The task is to find, among 9 point defects in crystals that contain arsenic, a crystal whose change in volume per atom is -0.739 %. A deviation of 0.100 % is allowed. The calculations use PBEsol in the unnamed code, one crystal after another. From earlier calculations, each candidate has a known distance to the site's neighbours. The table gives them.

```
candidate	crystal structure	defect	mean distance to neighbours (Å)
InAgAsCl	P3m1	11.1% Zn	2.404
AlGa2SbAs2	P3m1	25% Zn	2.566
AlGaInAsP2	Cm	Te-doped, cell of 36 atoms	2.731
ZnIn2SnAs4	I-42m	Ge-doped, cell of 32 atoms	2.574
Al4Ga2Sb3As2P	Pm	Sn-doped, cell of 24 atoms	2.713
AlGaIn2SbAs3	Pm	Zn-doped, cell of 32 atoms	2.478
Al6SbAs5	P3m1	Hg-doped, cell of 48 atoms	2.597
Ga2In5As5P2	R3m	Ge-doped, cell of 42 atoms	2.536
Ga3InAs4	P-43m	Pb-doped, cell of 32 atoms	2.717
```

To choose, we look at earlier results for point defects in crystals that contain arsenic. There, a larger change in volume per atom mostly goes with a larger distance to the site's neighbours. First we calculate Ge-doped ZnIn2SnAs4. This gives 0.005 %. The result lies above the target. So we turn to Ge-doped Ga2In5As5P2, which has a smaller distance to the site's neighbours of 2.536 Å. Its value is 0.595 %. For Ge-doped Ga2In5As5P2 the value moved the wrong way. The rule of thumb fails here. The distance to the site's neighbours alone does not decide the result. We continue. We are too high. A crystal with a smaller distance to the site's neighbours should help. Zn-doped AlGaIn2SbAs3 has 2.478 Å and gives -0.734 %. This crystal is the one we were looking for.